The aim is to find, among 11 point defects in crystals that contain indium, one with a maximum gap near the Fermi level of 0.481 eV, within 0.100 eV. Candidates are calculated one by one with PBEsol in the unnamed code.

Earlier calculations provide these distances to the site's neighbours for the candidates:

```
candidate,crystal structure,defect,mean distance to neighbours (Å)
Sc4InN5,C2/m,"C-doped, cell of 30 atoms",2.2717
Al3InO6,R3,"Ge-doped, cell of 40 atoms",1.9295
In5AgSe4S4,P-42m,"Zn-doped, cell of 28 atoms",2.4002
Al2InAsP2,P3m1,"Te-doped, cell of 54 atoms",2.7361
Al3In5As4P4,Cm,"Sn-doped, cell of 32 atoms",2.5985
InP,zinc blende,"Au-doped, cell of 32 atoms",2.4058
InAg2BSe4,I-4,"Tl-doped, cell of 32 atoms",2.6852
In2Si2O7,C2/m,"Bi-doped, cell of 33 atoms",2.3600
BaIn2O4,P2_1/m,"Tl-doped, cell of 28 atoms",2.2968
Y2ScInN4,Cm,25% Ba,2.6150
TaInO4,P2/c,12.5% H,2.0947
```

Earlier results for point defects in crystals that contain indium show that a larger distance to the site's neighbours mostly goes with a smaller maximum gap near the Fermi level. This guides the choice. The search starts with Tl-doped BaIn2O4, which gives 1.863 eV. The value exceeds the target, which points to a larger distance to the site's neighbours. Sn-doped Al3In5As4P4, with 2.5985 Å, gives 0.516 eV. This crystal fits the target, and no further candidates are needed.